Finding the pressure at which AlBN2 (P-6m2) reaches a given minimum direct gap

The task is to determine at which pressure the minimum direct gap of AlBN2 (P-6m2) comes to 2.354 eV within 0.020 eV. Each run is a PBE+D3(BJ) calculation in VASP. Runs are available only at 0, 1.5, 3 and 4.5 GPa, and no intermediate settings may be used.

A first calculation at 1.5 GPa yields 2.206 eV.

We are below the target and do not yet know the direction to move in, so we calculate at 0 GPa as well and get 2.341 eV. This is within the tolerance of the target, so the search ends here.